Among 11 films with (010) faces, we look for an ionisation energy of 7.40 eV, within 0.20 eV. Calculations with BLYP in SIESTA test the candidates one after another. The geometry was not relaxed here. That step used PBEsol beforehand.

From earlier calculations, we already have the band gap for each candidate:

| candidate | crystal structure | film | band gap (eV) |
|---|---|---|---|
| GeSnO4(010) | Cmmm | 6.6 Å | 1.27 |
| TaNO(010) | P2_1/c | 7.5 Å | 0.74 |
| Sc3AlN4(010) | C2/m | 7.7 Å | 0.60 |
| YTaO4(010) | P2/c | 10.8 Å | 4.12 |
| Ga3SbAs2(010) | Cc | 3.6 Å | 1.53 |
| Ta2WMoN4(010) | Cm | 6.1 Å | 0.18 |
| Sc2AlInN4(010) | Cm | 7.8 Å | 0.49 |
| ZrTiPb2O6(010) | Amm2 | 8.0 Å | 2.80 |
| ZrHfO4(010) | Pmmn | 7.1 Å | 3.48 |
| ScAlN2(010) | C2/m | 7.6 Å | 0.71 |
| Na2MnCl4(010) | Pbam | 17.6 Å | 1.76 |

Earlier results for films with (010) faces show a trend. Those with a larger band gap mostly have a higher ionisation energy. This guides the choice.

The first candidate is Sc2AlInN4(010). Its ionisation energy comes out at 3.50 eV. That is too low. So a crystal with a larger band gap comes next: YTaO4(010), whose band gap is 4.12 eV. It gives 7.22 eV. The search ends with YTaO4(010). Its value of 7.22 eV lies within the tolerance. Total: two runs.